Finding the shear strain between [100] and [010] that gives Ge2SiN4 (Cc) a chosen band gap

Our target is a band gap of 3.812 eV for Ge2SiN4 (Cc), with a tolerance of 0.020 eV. The setting we vary is the shear strain between [100] and [010], and each run uses GLLB-SC in GPAW. We did not relax the structures with the same method: that step was done with PBE. The workflow can run calculations only at 0, +1.2, +2.4 and +3.6 %.

The search begins with a run at 0 %, which gives 3.860 eV. The first run used the setting at one end of the available range, and its result was too high. That leaves only the settings on one side, so the workflow moves on to +2.4 %, which gives 3.760 eV. A linear estimate based on the last two runs points to about +1.2 %. At +1.2 %, the closest setting available, we obtain 3.841 eV. The target of 3.812 eV lies between the results for +1.2 % and +2.4 %, which are neighbouring settings, but neither result is within the tolerance. The closer of the two is +1.2 %, with 3.841 eV. A straight line between the two results reaches the target at about +1.6 %.